### Selecting among crystals that contain barium by band gap

Which of 13 crystals that contain barium reaches a band gap of 2.80 eV, to within 0.10 eV? Candidates are calculated in turn with BLYP in VASP 6.6.1. All structures were first relaxed with PBEsol and then used for these calculations.

Known values of mean atomic mass for the candidates are as follows.

| candidate | structure | mean atomic mass (u) |
|---|---|---|
| BaSrTiSnO6 | Pmmm | 48.75 |
| Ba8P4H2O | I4/mmm | 82.70 |
| Ba2ZrPbO6 | P4/mmm | 66.91 |
| BaSrZr2O6 | Amm2 | 50.34 |
| Ba2TiSnO6 | P4/mmm | 53.72 |
| BaTeO3 | P2_1/m | 62.59 |
| BaSrZr2O6 | R3m | 50.34 |
| Ba2ZrSnO6 | P4/mmm | 58.06 |
| BaMgGe | P4/nmm | 78.09 |
| Ba8As4H2O | I4/mmm | 94.42 |
| BaTiGaIr | F-43m | 111.78 |
| Ba2YTaF12 | C222 | 48.28 |
| Ba2ZrTiO6 | P4mm | 50.97 |

Earlier results for crystals that contain barium show that those with a higher mean atomic mass mostly have a smaller band gap, and this guides the choice of candidates.

First, BaSrZr2O6 (Amm2) is calculated, giving a band gap of 3.41 eV. A value that is too high calls for a higher mean atomic mass, so BaTeO3, whose mean atomic mass is 62.59 u, is calculated next, giving 2.73 eV. This is the crystal sought, and the search ends.